At which biaxial strain in the (10-10) plane does the mean nearest-neighbour distance of SiGe (P6_3mc) reach 2.4029 Å, within 0.0004 Å? Tersoff calculations in LAMMPS are used to find out. Runs are restricted to -0.5, 0, +0.5 and +1 %, with no intermediate settings possible.

We start at +0.5 % and obtain 2.4016 Å.

The value so far is too low. Since stretching a crystal usually moves its atoms apart, the next run uses +1 %, which gives 2.4037 Å.

Between the neighbouring settings +0.5 % and +1 %, the result crosses 2.4029 Å, but neither setting lands within the tolerance. The nearest result is 2.4037 Å, at +1 %. Interpolating linearly between the two gives about +0.81 % for the target.